## Screening crystals that contain niobium by formation energy

The question is which of 10 crystals that contain niobium has a formation energy of -1.576 eV/atom, within 0.050 eV/atom. The formation energy is calculated with PET-MAD-S 1.6 in UPET, one candidate at a time. Earlier calculations have already provided the volume per atom of every candidate, summarised in the table that follows.

```
candidate,structure,volume per atom (Å³)
Nb2W2Mo,C2/m,16.691
TaNb4N5,Amm2,10.917
TaNb6C7,R-3m,11.335
TaNbRu2,P4/mmm,15.912
TiNb4C2N3,R3m,10.884
NbSiC2,Pm,12.264
Nb3AlC2,P6_3/mmc,13.525
Nb2W3,I4/mmm,16.799
Nb2Ru,I4/mmm,16.637
HfTiNb2N4,P2/m,10.699
```

For crystals that contain niobium, earlier calculations indicate that where the volume per atom is larger, the formation energy is mostly higher as well. This trend steers the search.

The calculation for NbSiC2, the first candidate, yields a formation energy of -0.043 eV/atom. That is too high, so a crystal with a smaller volume per atom is chosen next: HfTiNb2N4, whose volume per atom is 10.699 Å³. It gives -1.555 eV/atom. This meets the target of -1.576 eV/atom within the tolerance, so this crystal is the match, after two runs.